The pressure is sought at which Rh (fcc) has a volume per atom of 13.294 Å³, with a tolerance of 0.020 Å³. Calculations with PBEsol in CP2K decide the question. Calculations are available only at the following settings: 0, 4, 8 and 12 GPa.

Starting at 0 GPa, the result is 13.626 Å³.

It is known that pressure lowers the volume per atom. With the present value too high, the next run uses 8 GPa and gives 13.288 Å³.

With this result the target of 13.294 Å³ is reached within the tolerance, and the search stops.

An interpolation between the runs puts the setting that gives exactly 13.294 Å³ near 7.86 GPa.